Target: a volume per atom of 25.5 Å³ ± 1.0 Å³, sought among 10 crystals that contain calcium. Each candidate is a separate PBE calculation in VASP. Each candidate's mean atomic mass, known in advance, is as follows.

| candidate | mean atomic mass (u) |
|---|---|
| Ca2AlO (P4/mmm) | 30.78 |
| Ca3Si2N (Fmmm) | 31.74 |
| CaYS6 (Pm-3m) | 40.17 |
| CaF2 (P4/mmm) | 26.02 |
| Ca4Ge3 (P6/mmm) | 54.03 |
| Ba2Ca (P6/mmm) | 104.91 |
| SrCaTe2 (R-3m) | 95.72 |
| CaF (rock salt) | 29.54 |
| Ca2SeI2 (P6/mmm) | 82.59 |
| Ca2O (cubic Laves) | 32.05 |

Among crystals that contain calcium, a higher mean atomic mass has mostly gone with a larger volume per atom in earlier results. The search used this as a guide. First candidate: Ca2O, 28.9 Å³. The value is above the target, so CaF2 is chosen for its lower mean atomic mass of 26.02 u. Its result is 14.2 Å³. Draw a straight line through the last two results. It reaches the target near a mean atomic mass of 30.66 u. The closest remaining candidate is Ca2AlO (30.78 u), and it gives 26.5 Å³. This crystal meets the target within the tolerance, and the search finished after three runs.